**A target elastic constant C12 among crystals that contain tin**

This section describes a search over 12 crystals that contain tin. The target is an elastic constant C12 of 99 GPa, with a tolerance of 4 GPa, and each elastic constant C12 is computed with LDA in VASP, one candidate at a time.

We start from results that are already available. Earlier calculations give the following values of volume per atom for the candidates.

```
candidate         structure  volume per atom (Å³)
GeSn              rock salt                 22.64
SnO2               fluorite                 10.72
TiSnO3     cubic perovskite                 11.60
SnSeS                  P3m1                 23.17
BaCaSn2O6            P4/mmm                 13.21
SnTe              rock salt                 30.49
PdSn2              fluorite                 21.80
Ba3SnO                Pm-3m                 30.30
SrTi2SnO6             Fm-3m                 11.56
Sr2ZrSnO6             Fm-3m                 13.42
SnSiO4                I-4m2                 11.01
Si3SnC4               P-43m                 11.40
```

In crystals that contain tin, as earlier results show, the elastic constant C12 mostly decreases as the volume per atom becomes larger. This served as our guide in the search. The search begins with SnSeS. Its elastic constant C12 is 36 GPa. Since the value is too low, the next choice is BaCaSn2O6, with a smaller volume per atom of 13.21 Å³. Its result is 100 GPa. This is within the tolerance of the target value, so this crystal is the one we wanted and no further candidates need to be checked.